At which pressure does the effective electron mass of H4C8N (P-1) reach 2.4 mₑ, within 0.1 mₑ? This was determined by EV93 calculations in VASP 6.6.1. Structural relaxation was carried out beforehand with HSE06+D3, and the resulting structures were used without further change. Results can be obtained at 0, 1, 2, 3 and 4 GPa, but not at intermediate or further settings.

The first run, at 3 GPa, gives 1.9 mₑ. The value is too low. To establish which way to move, a further run is made at 1 GPa, with the result 2.4 mₑ. This agrees with the target of 2.4 mₑ within the tolerance, and the search ends after two runs.